**Solution: picking one of the crystals that contain iron with a set maximum atomic spin moment**

Using WC in GPAW, candidates among 15 crystals that contain iron are calculated one by one until one has a maximum atomic spin moment within 0.1 μB of 0.6 μB. Earlier calculations give the following values of volume per atom for the candidates.

```
candidate          volume per atom (Å³)
CrFe3 (P4/mmm)                     11.1
MnFe2Si (Heusler)                  10.7
FeNiPdPt (Pmmm)                    13.2
FeRu (CsCl type)                   12.5
FeNiPt2 (P4/mmm)                   13.2
FeB2 (P6/mmm)                       7.2
Fe2CoGe (F-43m)                    11.3
CrAlFe2 (Heusler)                  11.1
GaFe3 (P6_3/mmc)                   11.8
ZnFe3C (Pm-3m)                     10.5
FeNiAs (P-62m)                     12.1
Fe6SiGe2 (P-62m)                   11.9
FeF2 (P4_2/mnm)                    11.9
Fe6SiGeSn (P-6)                    12.7
FeAg (P4/mmm)                      14.3
```

Guide for the choice: in earlier results for crystals that contain iron, the maximum atomic spin moment is mostly larger where the volume per atom is larger.

First comes FeNiAs. Its maximum atomic spin moment is 1.6 μB. The result lies above the target, so ZnFe3C, whose volume per atom is smaller at 10.5 Å³, is tried. It gives 1.4 μB. That is too high, so a crystal with a smaller volume per atom comes next: FeB2, with a volume per atom of 7.2 Å³. It gives 0.6 μB. Since this result meets the target within the tolerance, this crystal is the answer.